At which share of Ga replaced by Al does the volume per atom of Ga3InO6 (Cm) come to 11.09 Å³, within 0.05 Å³? We run MACE-MPA-0+D3(BJ) calculations in MACE to find out. We restrict the search to 0, 16.7, 66.7, 83.3 and 100 %, since the setup allows runs at these settings only.

We start at 100 % and get 10.67 Å³. At the outermost setting the first run gives a value that is too low. The remaining candidates all lie on one side, and the next run, with 66.7 %, gives 11.06 Å³. The result matches 11.09 Å³ within the tolerance, and the search stops after two runs.